The task is to find the pressure that gives Si3GeO8 (Immm) a minimum optical phonon frequency of 197.59 cm⁻¹, to within 0.50 cm⁻¹. The minimum optical phonon frequency is calculated with PBEsol in the unnamed code. Only the settings 0, 2, 4, 6 and 8 GPa can be computed.

Starting at 0 GPa, we obtain 198.68 cm⁻¹.

With the first run at the edge of the range and its value too high, one side of the range is closed. The next run is at 2 GPa. Its value is 195.95 cm⁻¹. Between the neighbouring settings 0 GPa and 2 GPa, the result passes the target of 197.59 cm⁻¹. Neither setting comes within the tolerance. The closest value belongs to 0 GPa and is 198.68 cm⁻¹. An estimate by straight-line interpolation gives about 0.8 GPa for the target.